# Finding the biaxial strain in the (0001) plane that brings NaAgBrCl (R3m) to a chosen static permittivity

This search asks which biaxial strain in the (0001) plane gives NaAgBrCl (R3m) a static permittivity of 12.79, to within 0.10. Each step is a PBE calculation in VASP. Only the settings 0, +1, +2 and +3 % are available for calculation.

The search opens at 0 % with a result of 10.92. The search starts at an extreme setting, and the value there is too low. That leaves only one direction to go. Setting +1 % comes next and yields 11.45. A linear estimate places the target around +3.5 %. We take the nearest setting, +3 %, and obtain 12.85. This result lies close enough to the target of 12.79, and the search ends after three runs.